To find the biaxial strain in the (001) plane at which SiGe3 (P-4m2) attains an in-plane stress of -2.741 GPa, within 0.500 GPa, we performed a series of r2SCAN calculations with VASP. Since runs are possible only at -3, -1.5, +1.5 and +3 %, the answer is restricted to these values.

The first calculation, at +1.5 %, gives 2.259 GPa.
It is known that more stretching needs more tensile stress. As the current result was too high, this pointed to -3 % as the next setting, and the run there gave -5.088 GPa.
A straight line through the last two results reaches the target at about -1.6 %. The nearest available setting is -1.5 %, which gives -2.408 GPa.
The result is thus within the tolerance, and the search concluded after three runs in total.